## Screening of films with (110) faces for a given ionisation energy

The aim was to find which of 8 films with (110) faces has an ionisation energy of 5.669 eV, within 0.100 eV. Candidates were calculated one after another using PW91 in VASP. The calculations used structures that had previously been relaxed with PBEsol. Earlier calculations provide the band gap for every candidate. These values are given in the following table.

```
candidate      crystal structure                     film  band gap (eV)
Al5B2N7(110)                   –   11 Å, B at the surface          1.301
TiTaO4(110)               I4_1md                    9.5 Å          0.169
ZnCdTe2(110)               I-42d                    8.9 Å          1.649
HfSiO4(110)             I4_1/amd                    9.3 Å          4.527
AlN(110)                       –  11 Å, Al at the surface          2.597
SrTe(110)              rock salt                    4.7 Å          2.291
Ba2AgSb(110)             Heusler                   11.6 Å          0.147
Sc2Al5N7(110)                  –  11 Å, Sc at the surface          1.563
```

Earlier results for films with (110) faces show that those with a larger band gap mostly have a higher ionisation energy. This trend guides the choice of candidates. The first candidate was SrTe(110), with an ionisation energy of 4.661 eV. To raise the result, the next candidate needed a larger band gap. AlN(110), with 2.597 eV, gave 5.629 eV. It is therefore the crystal that was looked for. The search required two runs.